To find which of 11 crystals of space group P-31m that contain oxygen has a lattice parameter a of 5.482 Å within 0.020 Å, we run PBE+U calculations in VASP 6.6.1, one candidate at a time.

Below we list the mean atomic mass, which is already available for all candidates.

```
candidate    mean atomic mass (u)
LiCr2IO6                     33.4
Na2Mn2Ge2O7                  31.8
Cs2Cr2In2O7                  54.7
Rb2V4O7                      37.4
K2Ni2Sn2O7                   41.9
Rb2V2In2O7                   47.3
K2Ni2Ge2O7                   34.8
Rb2Fe2Si2O7                  34.7
Na3Mn2Ag2O6                  37.7
Rb2Co2Si2O7                  35.2
Na3LiMn2O6                   23.5
```

Among crystals of space group P-31m that contain oxygen, earlier results indicate that the mean atomic mass and the lattice parameter a tend to rise together. This is used to guide the choice.

First up is Na2Mn2Ge2O7, which gives 5.324 Å. The last result is too low, which points to a crystal with a higher mean atomic mass. For K2Ni2Sn2O7, with 41.9 u, we get 5.445 Å. A linear estimate through the two most recent results gives a mean atomic mass of about 45.0 u. Of the candidates still available, Rb2V2In2O7 lies nearest at 47.3 u, and its result is 5.505 Å. The search ended without a match. Going by the results so far and the rule that guided the search, the wanted crystal should have a mean atomic mass between 41.9 u and 47.3 u, but none of the untried candidates falls in that range. The closest result was that of Rb2V2In2O7, at 5.505 Å.